Among 9 crystals of three elements, I look for one whose effective hole mass is 0.35 mₑ within 0.03 mₑ. Each candidate gets its own rSCAN calculation in VASP. For each candidate, the band gap from earlier calculations is:

```
candidate         band gap (eV)
SrSn3Te4 (Pm-3m)           0.36
Al3SbAs2 (P3m1)            1.04
LaTeF (P6_3mc)             1.82
ScInO3 (C2/m)              3.54
Al3InP4 (R3m)              1.48
Cd5Se4S (R3m)              1.00
AlGa2As3 (I-4m2)           1.32
GaBP2 (P-4m2)              0.68
RbTaN2 (R-3m)              1.31
```

In earlier results for crystals of three elements, the effective hole mass was mostly larger when the band gap was larger. This guides the search.

1. I start with ScInO3, which gives 2.73 mₑ.
2. The result is above the target. Next is Cd5Se4S, with a smaller band gap of 1.00 eV, which gives 0.25 mₑ.
3. Linear estimate from the last two runs: a band gap of about 1.10 eV. Of those left, Al3SbAs2 (1.04 eV) is nearest and gives 0.25 mₑ.
4. Below the target. A crystal with a larger band gap comes next, RbTaN2 with 1.31 eV, giving 0.36 mₑ.

This is the crystal I was looking for, so the search ends here.